In-plane stress of MgNi2Te3 (P6_322) as a function of biaxial strain in the (0001) plane

The biaxial strain in the (0001) plane required for MgNi2Te3 (P6_322) to have an in-plane stress of −1.869 GPa, within a tolerance of 0.200 GPa, is found through a series of HSE06 calculations in the unnamed code. Runs can be carried out at -1.6, -0.8, +0.8 and +1.6 %, and at no other setting.

A first calculation at +1.6 % yields 1.803 GPa. Physical reasoning fixes the next step. The present value is too high, and more stretching needs more tensile stress, so the search continues with +0.8 %, giving 0.898 GPa. By a linear estimate through the last two points, the target lies at about −1.65 %. The next run therefore uses −1.6 % and gives −1.754 GPa. This value lies within the tolerance of the target, so the search stops here.